Tuning the mean nearest-neighbour distance of Hf2MoCN2 (P3m1) by biaxial strain in the (0001) plane

Runs with PBEsol in Quantum ESPRESSO 7.5 search for the biaxial strain in the (0001) plane that brings the mean nearest-neighbour distance of Hf2MoCN2 (P3m1) to 2.1821 Å, within 0.0004 Å. The available settings are -1.5, -1, -0.5 and 0 %, and nothing in between can be run.

A first calculation at -1 % returns 2.1758 Å. So far the result is too low, and stretching a crystal usually moves its atoms apart. That points to -0.5 %, which gives 2.1787 Å.

The last two results, joined by a straight line, point to about +0.09 %. At 0 %, the closest setting, the value is 2.1821 Å. Close enough to 2.1821 Å. The search stops after three runs.

All runs described above are listed below in the order they were made.

```
strain (%)  mean nearest-neighbour distance (Å)
-1                                       2.1758
-0.5                                     2.1787
0                                        2.1821
```